Tuning the volume per atom of Bi2SeO2 (I4/mmm) through the biaxial strain in the (001) plane

Target: a volume per atom of 18.847 Å³ for Bi2SeO2 (I4/mmm), within 0.040 Å³. The biaxial strain in the (001) plane is varied in PBEsol runs with SIESTA 5.4.2. Settings are limited to -1.6, -0.8, 0, +0.8 and +1.6 %.

A first run at -0.8 % yields 18.588 Å³. Because stretching a crystal usually gives it more volume, a value that is too low points to +0.8 % as the next setting. It gives 18.958 Å³. Drawing a straight line through the last two results puts the target near +0.32 %. The closest available setting is 0 %, which gives 18.775 Å³. The target of 18.847 Å³ falls between the results for 0 % and +0.8 %, and neither is close enough. The best available is 0 %, with 18.775 Å³. Interpolating linearly between the two gives about +0.31 %.

For reference, here are all runs described above, in the order they were made:

| strain (%) | volume per atom (Å³) |
|---|---|
| -0.8 | 18.588 |
| 0.8 | 18.958 |
| 0 | 18.775 |